Question: at what share of Ge replaced by Sn is the mean nearest-neighbour distance of GeSb (NiAs type) equal to 2.96 Å, within 0.01 Å? Method: PBE calculations with CP2K. Only the settings 0, 25, 50, 75 and 100 % are available for runs.

The first run, at 0 %, gives 2.94 Å. The first result, taken at an end of the range, was too low. That leaves settings on one side only, so we go on with 50 %, which yields 3.00 Å. From the last two runs, a linear estimate puts the target at about 17 %. At 25 %, the nearest available setting, the result is 2.96 Å. This is within the tolerance, so the search stops here.